At which biaxial strain in the (001) plane does the volume per atom of Li6ZnO4 (P4_2/nmc) reach 9.31 Å³, within 0.01 Å³? This is determined by calculations with PBE in VASP. Only the settings 0, +0.5, +1 and +1.5 % are available for calculation.

Run 1, at 0 %: 9.18 Å³.

Because stretching a crystal usually gives it more volume, and the value obtained so far is too low, the search was moved to +0.5 %. This run gave 9.25 Å³.

The last two runs, joined by a straight line, put the target near +0.93 %. At +1 %, the nearest available setting, 9.32 Å³ is obtained.

This meets the target of 9.31 Å³ within the tolerance. No further runs were made.